# Finding the pressure that gives MgZnPI (P3m1) a target maximum zone-centre phonon frequency without LO shift

For MgZnPI (P3m1), find the pressure that gives a maximum zone-centre phonon frequency without LO shift of 391 cm⁻¹, to within 3 cm⁻¹. You compute each setting with PBEsol in VASP. For this task, you pick your runs from 0, 2, 4 and 8 GPa and from nothing else.

A first calculation at 8 GPa gives 460 cm⁻¹.
The first value is too high, and the setting behind it already lies at the edge of the range. The remaining candidates all lie on one side, and 2 GPa comes next. It yields 417 cm⁻¹.
A straight line through the last two runs reaches the target at about -1.6 GPa. The nearest available setting is 0 GPa, which gives 392 cm⁻¹.
The value is within the tolerance, and the search ends after three runs.